At which biaxial strain in the (0001) plane does the volume per atom of Li6ZnCd (R-3m) reach 17.169 Å³, within 0.060 Å³? Calculations with TPSS in VASP are used to answer this. Calculations are available at -3.6, -2.4, -1.2 and 0 % and at no other settings.

A first calculation is made at 0 % and returns 17.280 Å³.

The value so far is too high. Since stretching a crystal usually gives it more volume, the next setting is -1.2 %, which gives 16.978 Å³.

The neighbouring settings -1.2 % and 0 % bracket the target of 17.169 Å³, yet neither result lies within the tolerance. The closer of the two is 0 %, with 17.280 Å³. A straight line between the two results reaches the target at about -0.4 %.